The search covers 13 crystals of space group C2/m, looking for a net spin moment per atom of 0.752 μB within 0.050 μB. I calculated the net spin moment per atom for one candidate at a time, with PBEsol in GPAW 26.7.0. Here is the density of states near the Fermi level of each candidate, taken from earlier calculations:

| candidate | DOS within 0.2 eV of the Fermi level (states/eV per atom) |
|---|---|
| CoRuBi2O6 | 0.5 |
| FeAu3 | 0.7 |
| MnCoNi2 | 1.4 |
| TiCr2S4 | 0.5 |
| TaMnGe4 | 0.4 |
| AlRuSb2O6 | 0.3 |
| MnCoGe2 | 0.7 |
| Co3Cu2 | 1.0 |
| Ni4Pd | 1.6 |
| MnFe6 | 1.0 |
| CoPd5 | 1.3 |
| NaNiO2 | 0.2 |
| RuSnPb2O6 | 0.4 |

For crystals of space group C2/m, earlier results suggest a trend: the density of states near the Fermi level and the net spin moment per atom tend to rise together, so those with a higher density of states near the Fermi level mostly have a larger net spin moment per atom. This guides which one to pick. The search begins with CoRuBi2O6. Its net spin moment per atom is 0.115 μB. The result is below the target. I therefore moved to a crystal with a higher density of states near the Fermi level, namely Co3Cu2 (1.0 states/eV per atom), which gives 0.964 μB. Too high, so the next choice is a crystal whose density of states near the Fermi level is lower. That is FeAu3, at 0.7 states/eV per atom, and it comes out at 0.770 μB. This is close enough to the target of 0.752 μB, so the search ends here, after three runs.